Candidates: 9 crystals that contain germanium. Wanted: a density of 7.2 g/cm³, tolerance 0.2 g/cm³. The density is computed candidate by candidate with PBE in VASP 6.6.1. Already available for all candidates: the mean atomic mass.

```
candidate    structure  mean atomic mass (u)
Ge2BiSb3Te8        R3m                124.31
SiGe3O8             P2                 31.16
DyFe2Ge2        I4/mmm                 83.89
Pd6SiGeSn          P-6                 95.33
Mg2ZnGe           Cmcm                 46.66
NbGaGeC            R3m                 61.82
Ta3GeS4O         P-6m2                 84.41
BaSi3GeO9        P-6c2                 31.30
HfTiSi2Ge2          C2                 71.30
```

Earlier results for crystals that contain germanium show a trend. Those with a higher mean atomic mass mostly have a higher density. This guides the choice of the next candidate.

Candidate 1 is DyFe2Ge2. The calculated density is 8.6 g/cm³.

That is too high. Next comes a crystal with a lower mean atomic mass: NbGaGeC, at 61.82 u. It gives 5.9 g/cm³.

A straight line through the last two results puts the target at a mean atomic mass of about 72.45 u. HfTiSi2Ge2 comes nearest among those left, at 71.30 u. It gives 7.3 g/cm³.

This crystal fits. The search is complete after three runs.